**Finding the biaxial strain in the (001) plane at which ZnS (zinc blende) reaches the wanted volume per atom**

Using PET-OMAD-S in UPET, I looked for the biaxial strain in the (001) plane that brings the volume per atom of ZnS (zinc blende) to 19.37 Å³, to within 0.02 Å³. I should say that runs are possible at -1, 0, +1 and +2 % and at nothing in between.

The first setting tried was -1 %, and it gave 19.07 Å³.

The value so far is too low. Since stretching a crystal usually gives it more volume, the next setting belongs on the side that corrects this, so I tried 0 %, which gives 19.22 Å³.

A straight line through the last two runs reaches the target at about +1.0 %. The nearest setting available is +1 %, which gave 19.37 Å³.

This result is close enough to 19.37 Å³, so no further runs are needed. The search took three runs in total.